# Finding the biaxial strain in the (0001) plane that gives WMoN2 (P3m1) a wanted density

At what biaxial strain in the (0001) plane does WMoN2 (P3m1) have a density of 12.947 g/cm³, to within 0.020 g/cm³? I find out with calculations in VASP, using r2SCAN. Calculations can be done at -2.4, -1.6, -0.8 and 0 % and at no other settings.

Beginning with 0 %, I get 12.636 g/cm³.

I next try -0.8 %, because the current value is too low and stretching a crystal usually lowers its density. The run gives 12.785 g/cm³.

The linear estimate through the last two points is -1.67 %. Taking the nearest available setting, -1.6 %, I obtain 12.936 g/cm³.

This meets the target of 12.947 g/cm³ within the tolerance, so no further run is needed.